# Log: screening crystals that contain aluminium by density

I am searching 11 crystals that contain aluminium for a density of 6.4 g/cm³, within 0.2 g/cm³, calculating one candidate at a time with SevenNet-l3i5 in SevenNet.

Candidates with their mean atomic mass, known in advance:

```
candidate,mean atomic mass (u)
CrAlMo (I4mm),58.3
AlBiO3 (cubic perovskite),56.8
AlIn5N6 (R3),57.1
Al5GaPN5 (Cm),25.5
ZrAlWC (P-3m1),78.5
Y3AlN4 (Pm-3m),43.7
BaNb2Al2Pb3O12 (I4mm),59.5
Al3In5N8 (C2/m),47.9
Al3Ni (R-3m),34.9
Al3NiRu (I4mm),48.1
YSc4Al2N7 (I4mm),30.1
```

From what I have seen before for crystals that contain aluminium, the mean atomic mass and the density tend to rise together. I pick candidates on that basis.

I started with Al5GaPN5 and got 3.5 g/cm³.

Below target. Next candidate: Al3NiRu, mean atomic mass 48.1 u, which is higher. It gives 6.0 g/cm³.

Too low. I moved to AlIn5N6, whose mean atomic mass is higher (57.1 u), and got 6.3 g/cm³.

That matches 6.4 g/cm³ within tolerance, so I have my crystal.